**Which pressure puts the minimum direct gap of ScAl2Ga2N5 (R3m) where we want it**

We want the pressure at which ScAl2Ga2N5 (R3m) has a minimum direct gap of 2.617 eV, give or take 0.020 eV. The runs below use PBEsol in Quantum ESPRESSO 7.5. The choice is limited to 0, 2.5, 5 and 10 GPa, so any answer has to be one of those.

Starting at 0 GPa, the run gives 2.585 eV. Since the opening run sat at an extreme of the available settings and fell short, there is only one direction left to go. The next choice is therefore 2.5 GPa, which gives 2.676 eV. Between 0 GPa and 2.5 GPa the result passes through 2.617 eV, yet both land outside the tolerance. There is no setting in between to try. Of the two, 0 GPa comes closer, giving 2.585 eV. Interpolating linearly, the target would be reached at roughly 0.9 GPa.